Calculations at the MACE-MPA-0 level in MACE 0.3.16 were used to locate the strain along [010] under uniaxial stress at which FeMo3N4 (P2/m) attains a uniaxial stress of 11.0 GPa, to within 1.0 GPa. Runs can be carried out only at -3, -1.5, +1.5 and +3 %, with no intermediate settings.

The first run, at +1.5 %, gives 6.0 GPa. It is known that more stretching needs more tensile stress. As the value reached so far is too low, the search moves to the side this points to, where +3 % gives 10.9 GPa. The result lies close enough to 11.0 GPa to fall within the tolerance, and no further runs are needed.